We looked for the shear strain between [100] and [010] at which the mean nearest-neighbour distance of VWMoSi6 (Fmm2) comes to 2.5383 Å, give or take 0.0020 Å. All runs were done with PET-MAD-S 1.6 in UPET. Keep in mind that results exist only at 0, +2.25, +4.5 and +6.75 %.

The first run, at 0 %, gives 2.5594 Å. An extreme setting was tried first. The value there is too high. Only one direction is left open. Setting +4.5 % is run next. It yields 2.5397 Å. That result is within the tolerance, which ends the search.